At what pressure does Y2GaInO6 (P-6m2) get a lattice parameter a of 3.627 Å, within 0.005 Å? Calculations with MACE-MPA-0 in MACE answer that. The available runs are at 0, 4, 8, 12 and 16 GPa, and computing at any other setting was not possible.

First try: 0 GPa, which gives 3.658 Å. The value so far is too high. Since pressure usually shortens the lattice parameters, the next setting to try is 4 GPa, which gave 3.626 Å. Close enough: the result is within tolerance, and two runs were needed in total. Exactly 3.627 Å would fall at about 3.88 GPa, interpolated between the runs.